Here we search for a c-axis phonon-limited electron mobility at 300 K of 171.0 cm²/(V s), within 40.0 cm²/(V s), among 12 crystals of space group R3m. Candidates are calculated one at a time with r2SCAN in VASP. The mobility also draws on other calculations: HSE06 bands from VASP, and GGA electron–phonon couplings from Quantum ESPRESSO. We start from the effective electron mass of each candidate, which earlier calculations provide. The values are collected below.

| candidate | electron mass (mₑ) |
|---|---|
| InAsO3 | 0.5 |
| SrAsH | 0.4 |
| Ga2AsP | 0.1 |
| MgCdO2 | 0.2 |
| MgGaInO4 | 0.3 |
| BaAsH | 0.4 |
| BaPH | 0.4 |
| Ba2AuN | 0.4 |
| BaSbH | 0.4 |
| Al2AsP | 0.3 |
| YScIn2N4 | 0.4 |
| AlCdSbSe | 0.1 |

Earlier results tell us something useful here: among crystals of space group R3m, the c-axis phonon-limited electron mobility at 300 K is mostly lower when the effective electron mass is larger. The choice of candidates follows this trend. The first candidate is Ba2AuN, and its c-axis phonon-limited electron mobility at 300 K comes out as 74.3 cm²/(V s). We need a higher result, which points to a smaller effective electron mass. MgGaInO4, with 0.3 mₑ, gives 209.7 cm²/(V s). That is close enough to the target of 171.0 cm²/(V s), so the search ends with this crystal after two runs.